What strain along [0001] under uniaxial stress puts the volume per atom of NaMn7O7F (P3m1) at 14.086 Å³? Within 0.007 Å³ is good enough. We try settings one by one with PBE in Quantum ESPRESSO. The choices are -1.6, -0.8, 0, +0.8 and +1.6 %. Those are the only settings we can run.

Start with +1.6 %. It comes out at 14.174 Å³. Right now we are too high. Here is the physics: stretching a crystal usually gives it more volume. That points to +0.8 %. The result is 14.140 Å³. A linear estimate from the last two runs says about -0.47 %. Closest available is -0.8 %. It gives 14.072 Å³. Between -0.8 % and +0.8 % the value crosses the target. So 0 % is next. It comes out at 14.106 Å³. Look at -0.8 % and 0 %. They are next to each other, and 14.086 Å³ lies between their results. But neither is within the tolerance. -0.8 % is closer, with 14.072 Å³. If we join the two results with a straight line, we reach 14.086 Å³ at roughly -0.47 %.